## A scan over the number of layers to reach a wanted electron affinity for AlCl3 (C2/m)

The question here is at which number of layers the electron affinity of AlCl3 (C2/m) reaches 2.509 eV, within 0.010 eV. We answer it with PBE+rVV10L calculations in VASP 6.6.1. Structural relaxation was done in a separate step with r2SCAN+D3(BJ), ahead of these calculations. Runs can be done at 1, 2, 3 and 4 layers, but not at any setting in between or beyond.

The first run, at 3 layers, gives 2.482 eV. We are below the target, and with only one run we cannot say which way to go. Trying 4 layers gives 2.509 eV. This result is close enough, so no further runs are needed.